# The in-plane stress of TaNbO5 (Pm) as a function of biaxial strain in the (001) plane

For TaNbO5 (Pm), the task is to locate the biaxial strain in the (001) plane that gives an in-plane stress of 4.96 GPa, with a tolerance of 0.80 GPa. The runs are done with PBEsol in VASP 6.6.1. Runs exist for -2, -1, +1 and +2 % and for no other settings, so the question has to be answered on this grid.

The search begins at +2 %, where the value is 9.03 GPa. Our current result is too high. We know from physics that more stretching needs more tensile stress. This points to +1 % as the next setting, and the calculation gives 4.57 GPa. At +1 % the result is 4.57 GPa, which meets the target of 4.96 GPa after two runs.